## Finding the pressure that gives ScAuCl4 (C2/m) a chosen minimum direct gap

The aim is to find the pressure at which ScAuCl4 (C2/m) has a minimum direct gap of 0.916 eV, within 0.010 eV. The runs were made with PBE+D3(BJ) in GPAW. The choice is limited to 0, 1.5, 3 and 6 GPa, since these are the only settings at which runs can be made.

Starting at 0 GPa, the calculation gives 1.181 eV. The first run used a setting at one end of the available range, and its result was too high. Only settings on one side of it remain, so the next run uses 1.5 GPa, which gives 1.078 eV.

Drawing a straight line through the two latest points puts the target at roughly 3.9 GPa. At 3 GPa, the nearest available setting, the result is 1.015 eV. A straight line through the last two runs reaches the target at about 5.4 GPa. The nearest available setting is 6 GPa, which gives 0.923 eV. Since this falls within the tolerance, the search is complete after four runs.